This entry tracks a search over biaxial strain in the (0001) plane for Al4C3 (R-3m). The target is a volume per atom of 11.97 Å³ within 0.05 Å³, and each run uses PBE in VASP 6.6.1. Runs can be done at 0, +1.5, +3 and +4.5 % only.

A first run is made at +4.5 % and gives 12.56 Å³. Current result is too high, and stretching a crystal usually gives it more volume. That points to +3 %, which comes out at 12.26 Å³. Fitting a straight line to the last pair of runs points to about +1.6 %. At +1.5 %, the nearest setting on offer, the result is 11.95 Å³. This meets the tolerance. Search finished.